Finding a target effective electron mass among crystals of space group Imma

We search among 8 crystals of space group Imma for one with an effective electron mass of 0.7 mₑ. A difference of 0.1 mₑ is allowed. Each candidate is calculated in turn with PBEsol in SIESTA.

We already have the band gap for all candidates from earlier calculations. They are listed below.

```
candidate  band gap (eV)
SrSnO3               1.6
LaYHf2O7             3.7
MgZnGeO4             1.8
ScInN2               0.7
YAlO3                4.3
AlInO3               1.7
MgZnSiO4             3.1
ScZnAlO4             3.5
```

Earlier results hold a useful hint for crystals of space group Imma. Those with a larger band gap tend to have a larger effective electron mass. So the band gap guides the search.

The search begins with SrSnO3, which gives 0.3 mₑ. This is too low. So we pick a crystal with a larger band gap: LaYHf2O7, with 3.7 eV. It gives 0.7 mₑ. The result is close enough to 0.7 mₑ, and the search stops here.